## Screening molybdenum-doped crystals for a target maximum gap near the Fermi level

This section searches 13 molybdenum-doped crystals for one with a maximum gap near the Fermi level of 2.573 eV, within 0.100 eV, calculating one candidate at a time with r2SCAN in VASP.

For each candidate, earlier calculations provide the distance to the site's neighbours:

```
candidate   crystal structure                      defect  mean distance to neighbours (Å)
Cu2ZnSnSe4                I-4  Mo-doped, cell of 32 atoms                             2.43
CaWO4                  I4_1/a  Mo-doped, cell of 24 atoms                             1.78
K2WO4                    C2/m  Mo-doped, cell of 28 atoms                             1.77
LaTaO4                 P2_1/c  Mo-doped, cell of 24 atoms                             1.98
VSe                      Cmcm  Mo-doped, cell of 32 atoms                             2.65
Mn3WO6                    R-3  Mo-doped, cell of 40 atoms                             1.94
Li2TaSbO6                  R3  Mo-doped, cell of 40 atoms                             1.97
ZrO2                 P4_2/nmc  Mo-doped, cell of 24 atoms                             1.98
CdS               zinc blende  Mo-doped, cell of 32 atoms                             2.36
LuScTa2O8                  P2  Mo-doped, cell of 24 atoms                             1.99
Ba2ZnWO6                Fm-3m  Mo-doped, cell of 40 atoms                             1.93
SnO2                 P4_2/mnm  Mo-doped, cell of 24 atoms                             2.04
Al2GaInO6                  R3  Mo-doped, cell of 40 atoms                             2.10
```

Earlier results for molybdenum-doped crystals show that those with a larger distance to the site's neighbours mostly have a smaller maximum gap near the Fermi level. This guides the choice of candidates. Starting with Mo-doped LaTaO4, the calculation gives 2.120 eV. This is too low, so a crystal with a smaller distance to the site's neighbours comes next: Mo-doped Ba2ZnWO6, whose distance to the site's neighbours is 1.93 Å. It gives 2.946 eV. For Mo-doped Li2TaSbO6, chosen for its larger distance to the site's neighbours of 1.97 Å after a result that was too high, the calculation gives 2.568 eV. With this crystal found, the search is complete after three runs.